Among 10 crystals that contain gallium we look for a crystal whose mean nearest-neighbour distance is 2.454 Å to within 0.030 Å. Each candidate is calculated separately with PET-MAD-S 1.6, using UPET 0.3.1. The mean atomic mass of each candidate is known beforehand. The values are:

```
candidate	structure	mean atomic mass (u)
Ti5Ga4	P6_3/mcm	58
Ga2InN3	I-4m2	49
Ga6SbAs3N2	P3m1	66
Ga6Sb3As2P	Cm	80
GaIn3P4	Amm2	67
Sc2GaN3	P6_3/mmc	34
SrAlGa	P-6m2	61
Hf4AlGa	P4/mcc	135
Al2Ga2PN3	Pm	33
Al2GaInSbAs3	P2_1	73
```

The choice is guided by a trend seen in earlier results for crystals that contain gallium: where the mean atomic mass is higher, the mean nearest-neighbour distance is mostly larger.

1. First, Ga2InN3 is calculated, with a mean nearest-neighbour distance of 1.992 Å.
2. A candidate with a higher mean atomic mass should bring the value up. The next one is Ga6Sb3As2P, whose mean atomic mass is 80 u, and it gives 2.480 Å.

Since this value is within the tolerance of the target, the crystal is the one sought, found after two runs.